Runs with PBEsol in VASP determine at which thickness of a film with (10-10) faces the minimum direct gap of LiIO3 (P6_3) comes to 3.90 eV, within 0.05 eV. Results can be obtained for 4.7, 9.4, 14 and 18.7 Å, but not for intermediate or other settings.

The first run, at 18.7 Å, gives 3.54 eV. With the value of the first run too low at the extreme setting, the search can proceed in one direction only. It continues with 14 Å, giving 3.64 eV. The step was too small. Going further, to 9.4 Å, gives 3.88 eV. This is within tolerance of the target, 3.90 eV, and the search ends after three runs.